Tuning the band gap of SiS2 (I-42d) through the thickness of a film with (110) faces

We searched for the thickness of a film with (110) faces that gave SiS2 (I-42d) a band gap of 2.433 eV, within 0.006 eV. The calculations used PBE in CP2K. The crystal structures had been relaxed with PBEsol before these calculations. We could run the calculations at 7.8, 9.7, 11.7 and 13.6 Å and at no other settings.

At 13.6 Å, the first run gave 2.454 eV.

The first run had used the setting at one end of the range. Its result was too high. Only settings on one side were left. The next was 11.7 Å. It gave 2.445 eV.

We had moved the right way, though not enough. A run at 7.8 Å gave 2.318 eV.

The target lay between the results at 7.8 Å and 11.7 Å. So we tried 9.7 Å, between them. It gave 2.431 eV.

The target was 2.433 eV, and this result fell within the tolerance. The search ended.